### Determination of the strain along [0001] under uniaxial stress that gives ZrHfNbN3 (P3m1) the required volume per atom

The question addressed here is which strain along [0001] under uniaxial stress gives ZrHfNbN3 (P3m1) a volume per atom of 11.580 Å³, with a tolerance of 0.010 Å³. The answer is obtained from PBE calculations in CP2K. The set of admissible settings is restricted to 0, +1.5, +3 and +4.5 %.

Starting at +3 %, the value obtained is 11.711 Å³.

The present value is too high. As stretching a crystal usually gives it more volume, the appropriate next setting is +1.5 %. The calculation at this setting gives 11.641 Å³.

The straight line through the two latest results crosses the target at about +0.2 %. Accordingly, the next run is made at 0 %, the closest available setting. It gives 11.576 Å³.

This value agrees with the target of 11.580 Å³ within the tolerance, so no further run is required.

The table below lists each of the runs described above in the sequence in which they were carried out.

```
strain (%)  volume per atom (Å³)
3                         11.711
1.5                       11.641
0                         11.576
```